This search looks among 12 crystals of space group Cm for one whose Young's modulus is 146.91 GPa within 8.00 GPa, calculating candidates one by one with PET-OMat-S in UPET 0.3.1.

For each candidate, the volume per atom has already been calculated, and these values are collected in the following table.

```
candidate      volume per atom (Å³)
In5Sb2AsP2                    30.86
Zn4Be2Te2Se3S                 22.81
TaNb5As3P3                    16.97
InB4Sb5                       21.10
TaNb3C2N2                     13.05
TaNb2AsP2                     16.63
Si2GeSnC2                     15.39
Cd5HgTe5S                     34.57
CoRu                          12.27
HfTi3ZnAu                     17.72
YInB2N4                       12.82
Al3GaB2AsP5                   17.90
```

Among crystals of space group Cm, a larger volume per atom has mostly gone with a lower Young's modulus in earlier results, which helped direct the search.

For the first candidate, InB4Sb5, the calculation gives 123.18 GPa. This is too low, so a crystal with a smaller volume per atom comes next: Al3GaB2AsP5, whose volume per atom is 17.90 Å³. It gives 145.39 GPa. The search thus ends with this crystal as the one that was sought.